## Finding the strain along [001] under uniaxial stress at which ZnS (zinc blende) reaches a chosen uniaxial stress

Suppose we need ZnS (zinc blende) with a uniaxial stress of −1.594 GPa, within 0.200 GPa. Which strain along [001] under uniaxial stress achieves this? Calculations with PBEsol in VASP will tell. Calculations are available only at the following settings: -3, -1.5, +1.5 and +3 %.

To start, we try +1.5 %, which gives 0.901 GPa. So far the result is too high. We know that more stretching needs more tensile stress. Following that, the next run uses −1.5 % and yields −0.849 GPa. From a linear estimate based on the last two results, the target lies near −2.8 %. At −3 %, the closest setting, the result is −1.627 GPa. That value lies close enough to the target of −1.594 GPa, and the search stops after three runs.